**Volume per atom of Tc (fcc) tuned by share of Tc replaced by Ni**

Aim of this series: the share of Tc replaced by Ni giving Tc (fcc) a volume per atom of 13.3 Å³ within 0.2 Å³, found from runs with r2SCAN in VASP. Runs were possible only at 0, 25, 50 and 100 %.

The series began at 100 %, with a result of 10.5 Å³.

The result of the first run, made at an end of the range of settings, was too low. That left only the settings on one side. 25 % was tried next and gave 13.2 Å³.

The search ended here, since the result was inside the tolerance. Total: two runs.